Task: among 13 crystals of two elements, find one with a mean nearest-neighbour distance of 2.869 Å, within 0.040 Å. Method: PBE. Program: Quantum ESPRESSO 7.5. One candidate per run. The table gives the known mean atomic mass of each candidate.

```
candidate    structure  mean atomic mass (u)
PtGe2           P6/mmm                   113
BP                R-3m                    21
Na2O             Pn-3m                    21
BeS        zinc blende                    21
NaPb3       Cu3Au type                   161
CoAg3       Cu3Au type                    96
Ta7W             Im-3m                   181
NbMn2         P6_3/mmc                    68
VAl             P4/mmm                    39
FePt3       Cu3Au type                   160
VC           rock salt                    31
NiO          rock salt                    37
GaF3              R-3c                    32
```

Earlier data on crystals of two elements: mean atomic mass and mean nearest-neighbour distance mostly rise together. So a higher mean atomic mass points to a larger mean nearest-neighbour distance. This guides the selection.

Start with GaF3. The run gives 1.921 Å.

Too low. So the next candidate has a higher mean atomic mass. This is FePt3, at 160 u. Result: 2.766 Å.

A straight line through the last two results puts the target at a mean atomic mass of about 176 u. Closest among those left is Ta7W (181 u), which gives 2.854 Å.

The result is within the tolerance. This crystal is the answer. The search took three runs.